### Finding a crystal with a given band gap among crystals that contain germanium

The question was which of 9 crystals that contain germanium has a band gap of 0.961 eV, within 0.100 eV. The band gap was calculated with G0W0@PBE in ABINIT, for one candidate at a time. All structures used here had first been relaxed with r2SCAN.

Below, each candidate is given with its mean atomic mass, which was known in advance.

```
candidate                   mean atomic mass (u)
GeSnO4 (Cmmm)                              42.56
CsGeBr3 (cubic perovskite)                 89.05
ZrGeO4 (Cmmm)                              37.98
Si3Ge (P3m1)                               39.22
K2GeSnSb2 (P3m1)                           85.51
SiGe3 (P-4m2)                              61.49
TiGeO3 (Amm2)                              33.70
SiGeO4 (Cmmm)                              27.45
Mg2Ge (antifluorite)                       40.41
```

Among crystals that contain germanium, earlier results indicate that the band gap is mostly smaller where the mean atomic mass is higher. This served as a guide in the search.

The search was started with Mg2Ge, which gave 0.562 eV.

Too low, so the search moved to a lower mean atomic mass, choosing TiGeO3 at 33.70 u. It gave 3.721 eV.

By a linear estimate through the last two results, the target lies at a mean atomic mass of about 39.56 u. Among the remaining candidates, Si3Ge is closest, at 39.22 u, and gave 0.847 eV.

A straight line through the last two results puts the target at a mean atomic mass of about 39.00 u. Of the candidates left, ZrGeO4 comes nearest (37.98 u), and it gave 2.838 eV.

The search has been stopped without a match. From the results so far and the rule that guided the search, the wanted crystal should have a mean atomic mass between 37.98 u and 39.22 u, but none of the untried candidates falls in that range. The closest result was that of Si3Ge, with 0.847 eV.